The band gap of SiC (zinc blende) was to be brought to 1.528 eV, within 0.020 eV, by choosing the biaxial strain in the (110) plane. Each run used r2SCAN+D3(BJ) in VASP 6.6.1. Runs were possible only at -2.25, -1.5, -0.75 and 0 %.

The search started at 0 %, which gave 1.718 eV. An initial value above the target, obtained at the limit of the range, left settings on only one side to try. Next was -0.75 %: 1.634 eV. A straight line through the last two runs reached the target at about -1.70 %. The nearest available setting, -1.5 %, gave 1.533 eV. As this lay within the tolerance, the search stopped here, having used three runs.